Tuning the lattice parameter c of ZrHf2TiO8 (Cm) by pressure

The pressure is sought at which the lattice parameter c of ZrHf2TiO8 (Cm) comes to 7.76 Å, to within 0.01 Å. Runs use PBEsol with CP2K. The answer is limited to the computed settings, which are 0, 2, 4 and 8 GPa.

At 0 GPa, the starting point, the result is 7.82 Å. The last result is too high. As pressure usually shortens the lattice parameters, the next candidate is 4 GPa, whose run gives 7.79 Å. A straight line through the last two runs reaches the target at about 8.0 GPa. The nearest available setting, 8 GPa, gives 7.76 Å. This value is close enough to 7.76 Å, so no further runs are needed. Total: three runs.